**Selecting from crystals of three elements a crystal with a chosen band gap**

Among 12 crystals of three elements, we look for one whose band gap is 8.131 eV, to within 0.300 eV. Each candidate is calculated in turn with HSE06+D3(BJ), using the unnamed code. The structures used here are not relaxed with the present method but had been relaxed earlier with PBEsol.

The table below gives the mean atomic mass of each candidate, which is known beforehand.

```
candidate	mean atomic mass (u)
MgSiO3 (R-3)	20
ZnBeS2 (R3m)	35
HfGeO4 (P-42_1m)	53
ZrSiO4 (F-43m)	31
LaNbO4 (P-4m2)	49
Zr4As4C (I4/mmm)	75
TaTeS (F-43m)	114
CaRuO3 (Pnma)	38
KNbO3 (R-3)	36
ZrTiO4 (Pmn2_1)	34
SnSiO4 (Cmmm)	35
K4Se5S (Cm)	58
```

Earlier results for crystals of three elements show that those with a higher mean atomic mass mostly have a smaller band gap. This guides the choice of the next candidate.

For SnSiO4, the first candidate, the calculation gives a band gap of 4.037 eV. Since the value is too low, the next candidate is ZrSiO4, with a lower mean atomic mass of 31 u. Its result is 6.389 eV. Too low. Following the rule of thumb, we choose MgSiO3, whose mean atomic mass of 20 u is lower, and find 8.024 eV. This crystal satisfies the search, which ends here after three runs.